The lattice parameter c of MoTe4Br (P-1) should come to 7.475 Å, within 0.020 Å. Calculations in VASP with r2SCAN+D3(BJ) show at which pressure this happens. Runs are possible only at 0, 1, 2 and 4 GPa.

We start at 0 GPa and get 7.925 Å. Because pressure usually shortens the lattice parameters, a value that is too high calls for a step toward 2 GPa. That run yields 7.642 Å.

A straight line through the last two runs reaches the target near 3.2 GPa. The nearest available setting is 4 GPa, which gives 7.471 Å. The value falls within the tolerance. No further run is needed.